Calculations with PBEsol, performed in GPAW, are used to find the strain along [0001] under uniaxial stress at which MnFeNi (P3m1) has a mean nearest-neighbour distance of 2.3678 Å, allowing a deviation of 0.0005 Å. Calculations are available only at the settings -2.25, -1.5, -0.75 and 0 %.

Starting at 0 %, the calculation produces 2.3778 Å. At this stage the value was too high. It is known that stretching a crystal usually moves its atoms apart. The search therefore turned to -1.5 %, and the result was 2.3710 Å.

A straight line through the last two runs reaches the target at about -2.21 %. The nearest available setting is -2.25 %, which gives 2.3676 Å. That result is within the tolerance, and the search is complete after three runs.